For Hg4TeSe2S (Amm2), we searched for the share of Hg replaced by Cu yielding a lattice parameter b of 8.57 Å within 0.01 Å, with each run calculated at the LDA level in Quantum ESPRESSO. Runs can be carried out only at 0, 6.25, 12.5 and 25 %, with no intermediate settings.

The search starts at 25 % with a result of 8.45 Å. With the first run placed at one end of the range of settings and its result too low, all remaining candidates lie on a single side. Among them, 12.5 % comes next, and it gives 8.49 Å. Moving in the same direction to 6.25 %, since the last step had not gone far enough, we find 8.57 Å. The value is within the tolerance, which ends the search.